### Finding the biaxial strain in the (001) plane at which HfRh3 (Cu3Au type) has the wanted volume per atom

We want to find the biaxial strain in the (001) plane at which the volume per atom of HfRh3 (Cu3Au type) comes to 14.907 Å³, to within 0.040 Å³, using r2SCAN calculations in the unnamed code. The calculations can be done at -3.6, -2.4, -1.2 and 0 % and at no other settings.

The first run, at -1.2 %, gives 14.825 Å³. Our current value was too low. Physics helps here: stretching a crystal usually gives it more volume. That fixes the side of the next setting, 0 %, and the run there gave 15.005 Å³. No available setting meets the tolerance. The neighbours -1.2 % and 0 % bracket the target of 14.907 Å³, yet both miss it. Of the two, -1.2 % comes closest with 14.825 Å³, and interpolating linearly between them puts the target near -0.7 %.